## Dependence of the density of KCl (rock salt) on biaxial strain in the (110) plane

At what biaxial strain in the (110) plane does the density of KCl (rock salt) come to 2.057 g/cm³, within 0.005 g/cm³? Calculations with PBEsol in the unnamed plane-wave code answer this. The runs are restricted to -2, -1, 0, +1 and +2 %.

Run one, at 0 %, gives 2.034 g/cm³.

With the current value too low, the search moves to −1 %, because stretching a crystal usually lowers its density. This setting gives 2.059 g/cm³. This is within the tolerance of the target, and the search ends.